## Reaching a wanted volume per atom in Mg2Ge (antifluorite) by adjusting the uniaxial strain along z

For Mg2Ge (antifluorite), we look for the uniaxial strain along z that brings the volume per atom to 21.70 Å³, allowing a deviation of 0.04 Å³, and we do so by running PBEsol calculations in the unnamed plane-wave code. We should keep in mind that runs are possible only at -3, -2, -1.5, -1, 0, +0.5, +1, +1.5, +2 and +2.5 %.

Our first run is made at 0 % and returns 21.48 Å³. So far the result is too low. Physics tells us that stretching a crystal usually gives it more volume, and following that hint we move to +2 %, where the value comes out at 21.91 Å³.

A linear estimate from the last two runs places the target near +1.02 %. The nearest setting we can use is +1 %, and there the calculation gives 21.70 Å³. This meets the target of 21.70 Å³ within the tolerance, which brings the search to an end.

The following table brings together the runs from the preceding discussion, arranged in the order in which they were done.

```
strain (%)  volume per atom (Å³)
0                          21.48
2                          21.91
1                          21.70
```